Candidates from a set of 9 crystals that contain zirconium are calculated in turn, with SevenNet-l3i5 in SevenNet, until one has a longitudinal speed of sound within 0.050 km/s of 6.848 km/s. The volume per atom of each candidate is known from earlier calculations and is listed below.

```
candidate,structure,volume per atom (Å³)
Zr3Hf2CN4,R-3m,12.217
Sc2ZrSiO7,Cm,13.519
Zr3Co3SiGe2,P-6,15.312
ZrTiSn2O6,P4/mmm,13.542
Ca2Zr2SO5,Pmn2_1,14.886
Zr2NbCN2,I4mm,12.138
ZrHfTiN3,I4mm,11.317
SrZrAg2Te4,Cmm2,33.363
ZrNiO3,R3c,11.724
```

Earlier results for crystals that contain zirconium show that those with a larger volume per atom mostly have a lower longitudinal speed of sound. This guides the choice.

ZrTiSn2O6 is calculated first and gives a longitudinal speed of sound of 6.684 km/s. To raise the value, a candidate with a smaller volume per atom is taken: Zr3Hf2CN4, at 12.217 Å³. The result is 6.685 km/s. This is too low, so a crystal with a smaller volume per atom is next: ZrNiO3, with 11.724 Å³. It gives 6.641 km/s. The result for ZrNiO3 moved away from the target, against the rule of thumb. The volume per atom is evidently not all that counts. The search continues. A value below the target calls for a smaller volume per atom. The choice is ZrHfTiN3, whose volume per atom is 11.317 Å³, and its result is 6.872 km/s. This crystal fulfils the condition. The search ends after four runs.